Finding the right pressure for a chosen mean nearest-neighbour distance in GaB5As2N4 (P3m1)

For GaB5As2N4 (P3m1), the aim is a mean nearest-neighbour distance of 1.761 Å, within 0.001 Å. The question is what pressure gets there, and GFN1-xTB calculations in tblite 0.8.0 answer it. The calculations can only be run at a fixed set of settings: 0, 2, 4 and 8 GPa.

At 0 GPa, the starting point, the result is 1.773 Å. The result so far is too high, and physics points the way: pressure usually brings the atoms closer together. Moving accordingly to 2 GPa gives 1.766 Å. A linear estimate puts the target at about 3.4 GPa. With 4 GPa as the closest available setting, the calculation returns 1.761 Å. With that, the target of 1.761 Å is met within the tolerance after three runs.

All the runs mentioned so far appear in the table below, listed in the order in which they were made.

| pressure (GPa) | mean nearest-neighbour distance (Å) |
|---|---|
| 0 | 1.773 |
| 2 | 1.766 |
| 4 | 1.761 |